The pressure at which Sr2InCu3O7 (Pmmm) reaches a chosen lattice parameter c

The task is to find the pressure at which Sr2InCu3O7 (Pmmm) has a lattice parameter c of 11.06 Å, to within 0.01 Å. The lattice parameter c is calculated with PBEsol in SIESTA. Runs are possible at 0, 2, 4 and 8 GPa and at no other setting.

We start at 0 GPa. The result is 11.32 Å. It is known that pressure usually shortens the lattice parameters. Since the value so far is too high, this points the search toward 4 GPa, and that setting gives 11.19 Å. A straight line through the last two runs reaches the target at about 8.0 GPa. The nearest available setting is 8 GPa, which gives 11.06 Å. The search is therefore complete after three runs, with the result within the tolerance.